Search of films that contain iron for a target maximum atomic spin moment

Candidates: 9 films that contain iron. The maximum atomic spin moment of each is calculated in turn with PBE+rVV10L in VASP until one reaches 2.351 μB within 0.030 μB. The geometries used here come from an earlier relaxation with PBE.

Known densities of states near the Fermi level of the candidates, from earlier calculations, are as follows.

```
candidate	crystal structure	film	DOS within 0.2 eV of the Fermi level (states/eV per atom)
FeRu(110)	–	8 Å, Ru at the surface	1.5
Fe2RuOs(110)	–	8 Å, Os at the surface	1.3
Mn3Al5Fe2Ge5(100)	–	10 Å, Fe at the surface	0.5
AlFe(110)	CsCl type	8.1 Å	0.9
FeCo(100)	–	8 Å, Fe at the surface	1.1
CrFeBP(100)	Pmn2_1	6.8 Å	0.7
Fe2Co3Pt(100)	–	8 Å, Pt at the surface	1.1
Fe2NiRu(110)	–	8 Å, Ni at the surface	1.2
Fe2RhRu(110)	–	8 Å, Rh at the surface	1.5
```

Among films that contain iron, density of states near the Fermi level and maximum atomic spin moment mostly rise together in earlier results: a higher density of states near the Fermi level goes with a larger maximum atomic spin moment. The search uses this.

First run: FeCo(100), giving 2.922 μB.

The last value is too high. Moving to a lower density of states near the Fermi level, the next candidate is Mn3Al5Fe2Ge5(100), with 0.5 states/eV per atom. It gives 2.353 μB.

This crystal satisfies the requirement, so no further candidates are checked. Total: two runs.